Using G0W0@PBE in VASP 6.6.1, I searched for the biaxial strain in the (0001) plane at which BN (P6_3/mmc) has a band gap of 5.226 eV, to within 0.020 eV. I used structures relaxed with rev-vdW-DF2 as input for these calculations. The available runs cover -3, -2, -1 and 0 % and nothing in between.

The first run, at -2 %, gives 5.329 eV. Since the result is too high and one point gives no direction, I add a run at -1 %. It gives 5.223 eV.

That is within the tolerance, so I ended the search here after two runs. An interpolation between the runs puts exactly 5.226 eV at about -1.03 %.